Selection by density within a set of crystals of space group Cm

We sought to identify which of 10 crystals of space group Cm has a density of 7.3 g/cm³, to within 0.2 g/cm³, by calculating the density of one candidate at a time with PBEsol in VASP 6.6.1. The mean atomic mass, which is already known for every candidate, is listed below.

| candidate | mean atomic mass (u) |
|---|---|
| LaY2ScO6 | 45.77 |
| NbW2Si5Ge | 74.85 |
| AlGa3As2N2 | 51.75 |
| Si7Sn | 39.41 |
| ScBiO3 | 60.39 |
| AlGaInP3 | 50.74 |
| FeAuTe2 | 127.00 |
| Ta3VN5 | 73.76 |
| Y2Sc2InN5 | 45.26 |
| NaLiGe4N6 | 33.71 |

The selection relied on a trend seen in earlier results for crystals of space group Cm, in which a higher mean atomic mass usually accompanies a higher density. NaLiGe4N6 was calculated first, with a density of 4.8 g/cm³. To raise the value, a candidate with a higher mean atomic mass was selected. ScBiO3, with 60.39 u, gave 7.3 g/cm³. As the value lies within the tolerance, this is the crystal sought, found after two runs.